Search among zinc vacancies for a target defect formation energy

Which of 10 zinc vacancies has a defect formation energy of 1.989 eV, within 0.200 eV? The defect formation energy is calculated with PBEsol in VASP 6.6.1, one candidate at a time.

The table lists the outward shift of the neighbours of every candidate, taken from earlier calculations.

```
candidate    crystal structure                                                                 defect  mean outward shift of neighbours (Å)
Zn3Cd3SeS5                P3m1                             Zn vacancy (site 3 of 3), cell of 35 atoms                                 0.041
CaMgZnO3                  P3m1                                           Zn vacancy, cell of 23 atoms                                 0.270
Zn5Te3Se2                  R3m                             Zn vacancy (site 1 of 5), cell of 29 atoms                                -0.081
TiZn                 CsCl type                                           Zn vacancy, cell of 31 atoms                                -0.130
ZnTe               zinc blende                                           Zn vacancy, cell of 31 atoms                                -0.209
Mg2ZnO3                   Immm  Zn vacancy, +1.5% biaxial strain in the (001) plane, cell of 29 atoms                                 0.130
MgZn2Cd3Te6               P3m1                             Zn vacancy (site 2 of 2), cell of 35 atoms                                -0.076
MgZn2              cubic Laves                                           Zn vacancy, cell of 23 atoms                                -0.076
Zn5CdS6                   P3m1                             Zn vacancy (site 3 of 5), cell of 35 atoms                                -0.092
MgZn3O4                   P3m1                             Zn vacancy (site 1 of 3), cell of 31 atoms                                 0.188
```

For zinc vacancies, earlier results link a larger outward shift of the neighbours to a higher defect formation energy in most cases. Candidates are chosen with this in mind.

First, the Zn vacancy in Mg2ZnO3 is calculated. Result: 4.879 eV. Too high. A crystal with a smaller outward shift of the neighbours is chosen, the Zn vacancy in TiZn (-0.130 Å), and gives 1.935 eV. This crystal is the one sought, and the search stops after two runs.